Our question is simple to state: what biaxial strain in the (0001) plane brings the volume per atom of Sc2Ge2Te5 (P-3m1) to 29.03 Å³, to within 0.06 Å³? Calculations with rVV10 in the unnamed code will tell us. Runs are available at -3, -2, -1 and 0 % and at no other settings.

Starting at 0 %, the calculation returns 29.76 Å³. The result is too high, and stretching a crystal usually gives it more volume. Following that, we choose -2 % for the next run and obtain 29.01 Å³. We are now close enough to the target of 29.03 Å³, and the search is complete after two runs.